Target: a mean nearest-neighbour distance of 2.7142 Å (tolerance 0.0010 Å) for WTe2 (P6_3/mmc), to be reached by adjusting the biaxial strain in the (0001) plane. Method rev-vdW-DF2, code VASP 6.6.1. Calculations are limited to -4.5, -3, -1.5 and 0 %.

The first run, at -3 %, gives 2.7210 Å. Value too high. The correction follows from the fact that stretching a crystal usually moves its atoms apart, so -4.5 % is run next and gives 2.7145 Å. This is within the tolerance, and the search ends after two runs.